The search covers 8 crystals that contain fluorine, with the aim of finding an effective electron mass of 0.32 mₑ (tolerance 0.01 mₑ). Candidates were calculated one after another with PBEsol in FLEUR. Atomic positions and cell parameters were taken from earlier relaxations with r2SCAN.

The band gap of each candidate, taken from earlier calculations, is listed below.

| candidate | band gap (eV) |
|---|---|
| CsKF2 (P4/mmm) | 5.0 |
| Ca2PF (P-3m1) | 0.4 |
| CsF (rock salt) | 5.3 |
| La2HSe2F (P-6m2) | 1.7 |
| CaSiF6 (Fm-3m) | 7.5 |
| ZnTlF3 (cubic perovskite) | 3.8 |
| CsHgF3 (cubic perovskite) | 0.5 |
| AlF3 (ReO3 type) | 7.7 |

Earlier results for crystals that contain fluorine show that those with a larger band gap mostly have a larger effective electron mass. This trend guided the choice of candidates.

Starting with ZnTlF3, the effective electron mass comes out as 0.52 mₑ.

Too high. Moving to a smaller band gap, the next candidate is Ca2PF (0.4 eV), which yields 0.21 mₑ.

A straight line through the last two results puts the target at a band gap of about 1.6 eV. Of the remaining candidates, La2HSe2F (1.7 eV) comes nearest and gives 0.40 mₑ.

Linear estimate: a band gap of about 1.2 eV. Nearest remaining candidate: CsHgF3, with 0.5 eV. Result: 0.32 mₑ.

With this result within the tolerance, the search is complete. It required four runs.